Identification of a crystal with a specified maximum zone-centre phonon frequency without LO shift among crystals of four elements

Among 13 crystals of four elements, the one with a maximum zone-centre phonon frequency without LO shift of 209 cm⁻¹, within 20 cm⁻¹, is sought. The maximum zone-centre phonon frequency without LO shift is calculated with PBE in the unnamed plane-wave code for one candidate at a time.

Earlier calculations provide the volume per atom for each candidate. These values are collected below.

| candidate | structure | volume per atom (Å³) |
|---|---|---|
| TaW2MoN4 | P3m1 | 10.37 |
| Li2ZnSeO | P4/mmm | 12.87 |
| CdCu2GeSe4 | I-42m | 23.92 |
| Be3Cd3Se5S | P3m1 | 22.59 |
| ZnPb3Se3S | R3m | 32.62 |
| Cs2RbPb3I9 | P-3m1 | 52.16 |
| LuSc2AlO6 | R3 | 11.55 |
| Sc2TiAlO6 | P4/mmm | 10.59 |
| LiTa2HO6 | R3 | 9.88 |
| AlGaIn2N4 | Cm | 13.56 |
| La2YAlO6 | P4/mmm | 13.67 |
| CaHf2SnO6 | Amm2 | 14.43 |
| K2NaInAs2 | Ibam | 30.29 |

In earlier results for crystals of four elements, the maximum zone-centre phonon frequency without LO shift is mostly lower when the volume per atom is larger. The selection of candidates is based on this. The calculation of Li2ZnSeO is carried out first and gives 484 cm⁻¹. The last result exceeds the target. A candidate with a larger volume per atom is therefore calculated: CdCu2GeSe4 (23.92 Å³), which yields 246 cm⁻¹. A larger volume per atom is sought in the next candidate because the last result lies above the target. This leads to K2NaInAs2, with 30.29 Å³, which gives 197 cm⁻¹. This crystal is therefore accepted as the one looked for, and the search is concluded.